Target: mean nearest-neighbour distance of CuScO2 (R-3m) equal to 1.903 Å (tolerance 0.001 Å). Varied: share of Sc replaced by In. Method: r2SCAN, the unnamed code. No runs are provided outside the set 0, 33.3, 66.7 and 100 %.

At 66.7 %, the first calculation yields 1.910 Å. The result is too high. A second point at 0 % is needed to establish the direction. It gives 1.895 Å. A straight line through the last two runs reaches the target at about 36 %. The nearest available setting is 33.3 %, which gives 1.903 Å. The result matches 1.903 Å within the tolerance. The search ends after three runs.